Using PBE+D3(BJ) in VASP 6.6.1, we searched for the biaxial strain in the (0001) plane giving a strain normal to the plane of 0.29 % for NbSbBr (P3m1), to within 0.06 %. The search was limited to the settings for which runs were possible, namely -1, -0.5, +0.5 and +1 %.

A first run at +1 % gave -0.62 %.

The result so far was too low. It is known that a crystal that is stretched in a plane usually gets thinner across it, so -0.5 % was chosen next and gave 0.26 %.

It was within the tolerance, so the search stopped there.